Goal: an effective hole mass of 0.659 mₑ, within 0.060 mₑ, among 10 crystals of space group R-3m. Method: PBEsol in Quantum ESPRESSO 7.5, applied to one candidate after another.

For each candidate, earlier calculations provide the band gap. These values are collected below.

| candidate | band gap (eV) |
|---|---|
| SrMgF4 | 5.8 |
| LiAlO2 | 6.3 |
| KInS2 | 1.9 |
| AuIrS2 | 0.9 |
| KLaTe2 | 1.5 |
| KYTe2 | 1.1 |
| KScTe2 | 0.6 |
| MgSnN2 | 1.9 |
| Mg6ZnSe7 | 1.0 |
| CaP2C | 0.7 |

Earlier results for crystals of space group R-3m show a trend. Those with a larger band gap mostly have a larger effective hole mass. We use this to guide the choice. We calculate LiAlO2 first. Its effective hole mass is 1.743 mₑ. Above the target, so we move to a smaller band gap. SrMgF4 (5.8 eV) yields 3.255 mₑ. SrMgF4 did not behave as the rule of thumb predicts. Its result is further from the target. The band gap is only part of the picture. We are above the target. We pick a crystal with a smaller band gap. That is KScTe2, with 0.6 eV, and it gives 0.261 mₑ. Below the target, so we move to a larger band gap. KLaTe2 (1.5 eV) yields 0.456 mₑ. Too low. The next choice is KInS2, whose band gap is larger, at 1.9 eV. Its result is 0.666 mₑ. This is the crystal we wanted. No further candidates are needed.